Search over biaxial strain in the (001) plane for a target mean nearest-neighbour distance of SnPb2S3 (Immm)

For SnPb2S3 (Immm), the biaxial strain in the (001) plane is sought at which the mean nearest-neighbour distance equals 2.919 Å to within 0.001 Å. The runs were made in VASP 6.6.1 with PBEsol. Calculations can be carried out only at the following settings: 0, +1.5, +3 and +4.5 %.

A first run was made at 0 %, giving 2.900 Å. It is known that stretching a crystal usually moves its atoms apart. As the current value is too low, +3 % is chosen for the next run, and a value of 2.919 Å is obtained. The tolerance is met, so the search is ended here.